Which of 12 crystals that contain nitrogen has a longitudinal speed of sound of 6.441 km/s, within 0.200 km/s? The longitudinal speed of sound is calculated with PET-OMat-S in UPET 0.3.1, one candidate at a time.

The known mean atomic masses of the candidates are listed below.

```
candidate           mean atomic mass (u)
RuMoN2 (R-3m)                      56.26
CrN (rock salt)                    33.00
Zn2PbN2 (P2/m)                     73.19
B2PN (R3m)                         16.65
TaNb2CN2 (Imm2)                    67.80
Mn3PdN (Pm-3m)                     57.05
HfTaN (Pm)                        124.48
GaCd3N (Pm-3m)                     84.19
GaBN2 (P3m1)                       27.14
HfSi2GeSn2N8 (Pm)                  46.91
Si3Pb3N8 (C2)                      58.42
Ti4CrN3 (P6_3/mmc)                 35.69
```

For crystals that contain nitrogen, earlier results show that the longitudinal speed of sound is mostly lower when the mean atomic mass is higher, so the next candidate is chosen with that in mind.

Si3Pb3N8 comes first. Its longitudinal speed of sound is 5.321 km/s. The value falls short, so the next candidate has a lower mean atomic mass: HfSi2GeSn2N8 (46.91 u), giving 6.341 km/s. Its result matches the target of 6.441 km/s within the tolerance, and the search stops after two runs.